**Setting the formation energy of GaAlSb2 (Cm) by varying the share of Sb replaced by As**

The aim is a formation energy of −0.3182 eV/atom for GaAlSb2 (Cm), within 0.0100 eV/atom. The share of Sb replaced by As required is searched for with PBE in GPAW. No settings other than 0, 25, 50, 75 and 100 % were considered in the runs.

At 50 %, the first run yields −0.2811 eV/atom. The value exceeds the target, but the direction of change cannot be told from a single run. A further run at 100 % gives −0.4140 eV/atom.

From the last two runs, a straight line suggests about 64 %. The closest setting available is 75 %, which yields −0.3415 eV/atom. The search ends without a match. Between the adjacent settings 50 % and 75 % the target of −0.3182 eV/atom is crossed, but both results are outside the tolerance. The nearest is 75 % with −0.3415 eV/atom, and interpolation suggests about 65 %.